## A search among crystals that contain magnesium for a chosen minimum direct gap

This search aimed to find, among 8 crystals that contain magnesium, one whose minimum direct gap came within 0.08 eV of 2.05 eV. Each candidate was calculated in turn with PBEsol using VASP. Before the search, the volume per atom of every candidate was available from earlier work, and these values were tabulated as follows.

```json
[
  {"candidate": "Mg5Cd2O7", "structure": "R-3m", "volume per atom (Å³)": 10.39},
  {"candidate": "Mg6TeSO12", "structure": "R-3", "volume per atom (Å³)": 10.36},
  {"candidate": "MgTe2", "structure": "Pa-3", "volume per atom (Å³)": 28.58},
  {"candidate": "Mg4HgSe2S3", "structure": "R3m", "volume per atom (Å³)": 24.49},
  {"candidate": "SrMgTi2O6", "structure": "Fm-3m", "volume per atom (Å³)": 11.42},
  {"candidate": "Mg4ZrN4", "structure": "P-43m", "volume per atom (Å³)": 13.12},
  {"candidate": "MgZn4Hg3S8", "structure": "Pm", "volume per atom (Å³)": 21.85},
  {"candidate": "Mg3Zn3Se2S4", "structure": "Cm", "volume per atom (Å³)": 18.88}
]
```

Among crystals that contain magnesium, earlier results had shown that a larger volume per atom was mostly accompanied by a smaller minimum direct gap. I used this to choose the next candidate.

1. The first candidate was Mg4HgSe2S3, whose minimum direct gap came out as 0.84 eV.
2. The value fell short of the target, and Mg4ZrN4, whose volume per atom of 13.12 Å³ was smaller, was calculated next. It gave 2.84 eV.
3. A linear estimate from the last two results put the target near a volume per atom of 17.61 Å³. The closest remaining candidate was Mg3Zn3Se2S4 (18.88 Å³), which gave 1.58 eV.

The search ended without a match. Based on the results and the rule that guided the search, the wanted crystal should have had a volume per atom between 13.12 Å³ and 18.88 Å³, but none of the untried candidates fell in that range. The closest result was that of Mg3Zn3Se2S4, at 1.58 eV.